Here there are 10 bismuth-doped crystals, and the goal is the one whose change in volume per atom comes to 2.815 %, within 0.200 %. Each candidate is calculated separately with PET-OMat-S, using UPET.

The earlier calculations give us the distance to the site's neighbours of every candidate, as the table shows:

| candidate | crystal structure | defect | mean distance to neighbours (Å) |
|---|---|---|---|
| CaH2 | Pnma | Bi-doped, cell of 24 atoms | 2.537 |
| GeSnO4 | Cmmm | Bi-doped, cell of 24 atoms | 2.199 |
| Si4Ge7Sn | P3m1 | Bi-doped, cell of 36 atoms | 2.819 |
| Ba2SrPt3Sb3 | R32 | Bi-doped, cell of 36 atoms | 2.773 |
| Ge3N4 | P6_3/m | Bi-doped, cell of 28 atoms | 2.154 |
| PtN2 | Pa-3 | Bi-doped, cell of 24 atoms | 2.293 |
| Na3Sn | I4/mmm | Bi-doped, cell of 32 atoms | 3.429 |
| Ba3ZrHf2O9 | P4/mmm | Bi-doped, cell of 30 atoms | 2.250 |
| Y3ScO6 | R3 | Bi-doped, cell of 30 atoms | 2.399 |
| KSnAs | P6_3mc | Bi-doped, cell of 24 atoms | 2.822 |

Among earlier results for bismuth-doped crystals, those with a larger distance to the site's neighbours mostly have a smaller change in volume per atom, so that is what guides the choice here. The first calculation is for Bi-doped Ge3N4, and the result is 4.072 %. The value lies above the target. A crystal with a larger distance to the site's neighbours should help, so Bi-doped Y3ScO6 (2.399 Å) is next, giving 1.386 %. Drawing a straight line through the last two points, the target should sit near a distance to the site's neighbours of 2.269 Å. The closest remaining candidate is Bi-doped Ba3ZrHf2O9, at 2.250 Å, which gives 2.729 %. So this is the crystal we were looking for.